Using GPAW 26.7.0 with PBEsol, we search for the strain along [0001] under uniaxial stress at which Co3Rh (P-6m2) has a volume per atom of 11.544 Å³, to within 0.006 Å³. Runs can be done at -1, -0.5, 0, +0.5 and +1 %, but not at any setting in between or beyond.

The first run, at 0 %, gives 11.514 Å³.

Physics helps here: stretching a crystal usually gives it more volume. As the current value is too low, we move to +0.5 %. The result is 11.545 Å³. This result is close enough, so no further runs are needed.